The goal is a uniaxial stress of −0.358 GPa for CdPbSeS (P3m1), within 0.050 GPa. The setting varied is the strain along [11-20] under uniaxial stress. Calculations use PBE in GPAW. Runs are possible only at the following settings: -1, -0.5, +0.5 and +1 %.

Run one uses −1 %. It yields −0.504 GPa. The value so far is too low. Since more stretching needs more tensile stress, the next setting is taken from the side this points to. That setting is +0.5 %. It gives 0.232 GPa.

The last two results define a straight line. This line meets the target at about −0.70 %. The next run uses the nearest setting, −0.5 %, and gives −0.246 GPa. The results for the neighbouring settings −1 % and −0.5 % enclose the target of −0.358 GPa. Both lie outside the tolerance. The workflow reports −0.5 % as the closest, with −0.246 GPa. A straight line through the two results crosses the target at about −0.72 %.

The following table summarizes every run. Rows follow the order in which the runs were made.

| strain (%) | uniaxial stress (GPa) |
|---|---|
| −1 | −0.504 |
| 0.5 | 0.232 |
| −0.5 | −0.246 |